We want a Poisson's ratio of 0.1895 for AlN (rock salt), within 0.0030. The setting to change is the share of Al replaced by Ti. All runs are r2SCAN calculations in VASP. The available settings are 0, 25, 50, 75 and 100 %. Runs at any other setting are not possible.

The first run, at 100 %, gives 0.2199.

The first run used the setting at one end of the range, and its result was too high. Only settings on one side remain. The next run uses 50 % and gives 0.2136.

This is closer, but still short of the target. The next run is at 0 %, further on. The result is 0.1612.

The linear estimate from the last two runs is about 27 %. The closest setting we can use is 25 %. There the result is 0.1912.

We have reached the target. The setting is 25 %, and the value is 0.1912.